At which isotropic strain does the width of the top valence band of InP (zinc blende) reach 3.20 eV, within 0.03 eV? This is answered with LDA calculations in the unnamed code. The available settings are limited to -3, -1, 0 and +0.5 %.

Run 1 at 0 % yields 3.05 eV. Below target, direction not yet known. A second run at −3 % yields 3.49 eV.

From a straight line through the two latest results, the target is expected near −1.02 %. At −1 %, the nearest setting available, the result is 3.20 eV. The result lies within tolerance. Total: three runs.